Question: which of 11 crystals that contain nickel has a longitudinal speed of sound of 4.414 km/s, within 0.090 km/s? The longitudinal speed of sound is calculated one candidate at a time with PBE in the unnamed code.

Known volumes per atom of the candidates, from earlier calculations:

| candidate | structure | volume per atom (Å³) |
|---|---|---|
| NiPd2IrGe2 | P2_1/m | 14.9 |
| CaNi3C | Pm-3m | 12.4 |
| FeCo2Ni | P4/mmm | 11.1 |
| NaNiO2 | C2/m | 10.2 |
| Ni3SnPbS2 | R-3m | 17.6 |
| Y2NiPtSb2 | P-4m2 | 22.9 |
| NiSi | Pmmn | 11.7 |
| K2NiO2 | I4/mmm | 20.7 |
| ZrNiP2 | P4/nmm | 14.6 |
| Al4Ni3Ag | R-3m | 13.6 |
| NiRu5 | Pmn2_1 | 13.4 |

Earlier results for crystals that contain nickel show that those with a larger volume per atom mostly have a lower longitudinal speed of sound. This guides the choice of the next candidate.

The search starts at NiSi, which gives a longitudinal speed of sound of 6.469 km/s. Above target. Next is Ni3SnPbS2, with a larger volume per atom of 17.6 Å³: 3.548 km/s. Linear estimate: target near volume per atom 15.9 Å³. NiPd2IrGe2, at 14.9 Å³, is closest among those left and gives 4.408 km/s. The search ends with NiPd2IrGe2 at 4.408 km/s. Target 4.414 km/s, three runs in total.